This section searches 10 crystals that contain cadmium for a shear modulus of 26 GPa ± 1 GPa. Calculations use SevenNet-0 in SevenNet, one candidate at a time. Earlier calculations give the following formation energy for each candidate.

\begin{tabular}{lrr}
\hline
candidate & structure & formation energy (eV/atom) \\
\hline
Mg4CdS5 & R3m & -1.256 \\
Cd2TeSe & P4/mmm & -0.372 \\
Cd3Br4F2 & I4/mmm & -1.256 \\
Cd2Pb3Se5 & C2/m & -0.534 \\
Cd4TeSeS2 & Cm & -0.578 \\
ZnGa4CdO8 & F-43m & -1.726 \\
TaCdO3 & cubic perovskite & -2.021 \\
TaCd2N3 & C2/m & -0.167 \\
Sc2Al3InCd3O12 & Cm & -2.363 \\
In2Cd3SnO8 & Cm & -1.331 \\
\hline
\end{tabular}

For crystals that contain cadmium, earlier results indicate that the shear modulus is mostly lower where the formation energy is higher. Candidates are selected accordingly.

1. The first candidate is ZnGa4CdO8. Its shear modulus is 54 GPa.
2. Above target. A candidate with a higher formation energy is taken: Cd2TeSe, formation energy = −0.372 eV/atom, giving 19 GPa.
3. Fitting a straight line to the last two points gives a formation energy of about −0.643 eV/atom. Cd4TeSeS2, at −0.578 eV/atom, is the nearest match left. It yields 12 GPa.
4. Cd4TeSeS2 does not follow the rule of thumb: its result lies further from the target. Formation energy alone does not determine the outcome. Since the value is below the target, Cd3Br4F2 is chosen for its lower formation energy (−1.256 eV/atom). Result: 8 GPa.
5. With Cd3Br4F2, the search moved away from the target, showing that formation energy is not all that counts. Since the value is below the target, In2Cd3SnO8 is chosen for its lower formation energy (−1.331 eV/atom). Result: 25 GPa.

This is the crystal being searched for, and the search ends.